The runs below search 15 crystals of space group R3 for one with a minimum direct gap of 6.3 eV, within 0.2 eV. Candidates are taken in turn, and each is calculated with PBE0@PBE in GPAW 26.7.0. Structural relaxation was done in a separate, earlier step with PBEsol, and the values here were computed on the resulting structures.

Each candidate's mean atomic mass was already known, and these values are collected below.

| candidate | mean atomic mass (u) |
|---|---|
| CsCdAs3O6 | 51.5 |
| KLiTa2S6 | 60.0 |
| Al5BN6 | 19.1 |
| Al3GaS6 | 34.3 |
| KLiTaNbS6 | 51.2 |
| MgCdSn2O6 | 47.0 |
| KLiTa2O6 | 50.4 |
| YAlO3 | 32.8 |
| Cd6TeSe5 | 99.7 |
| MgZnSn2O6 | 42.3 |
| Si6Ge7Sn | 56.8 |
| Al2GeSnO6 | 34.1 |
| Li7NbO6 | 17.0 |
| Li7SbO6 | 19.0 |
| Li2ZrWO6 | 38.5 |

The choice of candidates followed a trend seen in earlier results for crystals of space group R3, where a higher mean atomic mass mostly comes with a smaller minimum direct gap.

1. Calculating MgZnSn2O6 first yields a minimum direct gap of 4.7 eV.
2. The value falls short, so Al5BN6 is calculated next, as its mean atomic mass of 19.1 u is lower. This gives 6.4 eV.

With this the search ended, since this crystal meets the target of 6.3 eV, after two runs in total.